For SiC (zinc blende), the biaxial strain in the (111) plane giving a strain normal to the plane of 0.233 %, to within 0.020 %, was sought through a series of calculations with PBEsol in GPAW 26.7.0. Only the settings -1, -0.5, +0.5 and +1 % were open to calculation.

At +1 %, the starting point, the result was -0.223 %. +0.5 % was tried next and gave -0.113 %. It had been chosen because the value was too low and because a crystal that is stretched in a plane usually gets thinner across it. A straight line through the last two runs reached the target at about -1.07 %. The nearest available setting, -1 %, gave 0.231 %. The target of 0.233 % was thereby met within the tolerance, and the search ended after three runs.